Among 9 crystals that contain niobium, a crystal is sought whose density of states near the Fermi level is 0.140 states/eV per atom, within 0.030 states/eV per atom. Each candidate is calculated in turn with PBEsol, using GPAW. The table below lists the mean nearest-neighbour distance for each candidate, taken from earlier calculations.

| candidate | structure | mean nearest-neighbour distance (Å) |
|---|---|---|
| TiTaNbN3 | I4mm | 2.1245 |
| TaNbRe2 | C2/m | 2.7284 |
| NbCo2 | cubic Laves | 2.4868 |
| Hf2NbCN2 | I4mm | 2.2200 |
| NbWAsP3 | Cm | 2.4402 |
| Ta2NbN3 | P-62m | 2.0787 |
| NbRu | P4/mmm | 2.7235 |
| NbC | NiAs type | 2.2207 |
| TaNbSe5 | Pm | 2.4903 |

Earlier results for crystals that contain niobium show that those with a larger mean nearest-neighbour distance mostly have a higher density of states near the Fermi level. This guides the choice of candidates.

Starting with NbRu, the result is 1.159 states/eV per atom. The value lies above the target. The next candidate has a smaller mean nearest-neighbour distance: Hf2NbCN2, at 2.2200 Å, which gives 0.292 states/eV per atom. A straight line through the last two results puts the target at a mean nearest-neighbour distance of about 2.1317 Å. Of the candidates left, TiTaNbN3 comes nearest (2.1245 Å), and it gives 0.443 states/eV per atom. Contrary to expectation, the result for TiTaNbN3 moved away from the target. This shows that the mean nearest-neighbour distance alone is not decisive. The search proceeds. As the value is above the target, Ta2NbN3 is tried next, having a smaller mean nearest-neighbour distance (2.0787 Å). It yields 0.127 states/eV per atom. This crystal is the one sought, and the search ends here.